Value of biaxial strain in the (001) plane giving a required volume per atom for Ni2PtRuSi4 (Pm)

For Ni2PtRuSi4 (Pm), the biaxial strain in the (001) plane is varied until the volume per atom is 13.351 Å³ within 0.020 Å³. All runs use r2SCAN in GPAW. No settings other than -0.8, 0, +0.8 and +1.6 % are available for runs.

Starting at 0 % gives 13.234 Å³. The value so far is too low. Since stretching a crystal usually gives it more volume, the next run uses +1.6 %, which gives 13.478 Å³. A straight line through the last two runs reaches the target at about +0.77 %. The nearest available setting, +0.8 %, gives 13.354 Å³. That is close enough to the target, so the search stops here.